A substitution energy of 3.49 eV, with a tolerance of 0.10 eV, is to be found among 10 germanium-doped crystals. Each candidate is calculated separately with PET-OMat-S+D3(BJ) in UPET 0.3.1. The following table lists the previously calculated change in volume per atom of each candidate.

| candidate | crystal structure | defect | change in volume (%) |
|---|---|---|---|
| AlGaIn2P4 | P3m1 | Ge-doped, cell of 32 atoms | 0.18 |
| In3AgP2Te2 | P-4m2 | Ge-doped, cell of 32 atoms | −0.81 |
| LaGaO3 | R-3c | Ge-doped, cell of 30 atoms | −0.37 |
| AlIn3O6 | R3 | Ge-doped, cell of 40 atoms | −1.16 |
| Al3Sb2As | P3m1 | Ge-doped, cell of 36 atoms | −1.14 |
| Li2SiO3 | Cmc2_1 | Ge-doped, cell of 36 atoms | 1.49 |
| BiSbS2I2 | Pmc2_1 | Ge-doped, cell of 24 atoms | −1.59 |
| SbI3 | R-3 | Ge-doped, −0.5% biaxial strain in the (0001) plane, cell of 32 atoms | −0.35 |
| BiSbSe3 | R3m | Ge-doped, cell of 35 atoms | −1.26 |
| TaNO | P2_1/c | Ge-doped, cell of 24 atoms | 5.87 |

Previous results on germanium-doped crystals were used as a guide. For these, a larger change in volume per atom has mostly been accompanied by a higher substitution energy.

Starting with Ge-doped BiSbS2I2, a value of 0.64 eV is found. As the result is below the target, Ge-doped Li2SiO3 was chosen next for its larger change in volume per atom (1.49 %). This gives 3.51 eV. The result lies within tolerance, so this is the crystal being searched for.